**Finding the right pressure for the band gap of SrCdF4 (R-3m)**

For SrCdF4 (R-3m), we want a band gap of 7.52 eV (within 0.02 eV) and ask which pressure gives it. Calculations with PBE0@PBE in GPAW were used to find out. For the crystal structures we relied on a previous relaxation done with PBEsol. The runs were limited to 0, 4, 8 and 12 GPa, so no other settings were available to us.

At 0 GPa, the result is 7.05 eV. The value from the first run, at the extreme setting, was too low. With only one direction left to go, we moved on to 8 GPa. This run gave 7.39 eV.

From a straight line through the last two runs we expect the target at about 11.1 GPa. The nearest setting is 12 GPa, giving 7.52 eV. We stopped here, since this result is within the tolerance. In total the search took three runs.